# Finding the strain along [110] under uniaxial stress that gives LaAlO3 (cubic perovskite) a chosen density

The question is which strain along [110] under uniaxial stress brings the density of LaAlO3 (cubic perovskite) to 6.398 g/cm³, within 0.010 g/cm³. Runs with PBE+D3(BJ) in CP2K are used to find it. The available runs cover the settings -3, -1.5, 0, +1.5 and +3 %. No other setting can be run.

The search begins at −1.5 %, which gives 6.577 g/cm³.

The last result was too high. The correction follows from the fact that stretching a crystal usually lowers its density. The next run was made at 0 %. This gave 6.519 g/cm³.

Following a straight line through the two latest results, the target should lie near +3.1 %. The run is made at +3 % and yields 6.401 g/cm³.

With 6.401 g/cm³ at +3 %, the target is reached. This took three runs.

The runs described above are summarised below in chronological order.

| strain (%) | density (g/cm³) |
|---|---|
| −1.5 | 6.577 |
| 0 | 6.519 |
| 3 | 6.401 |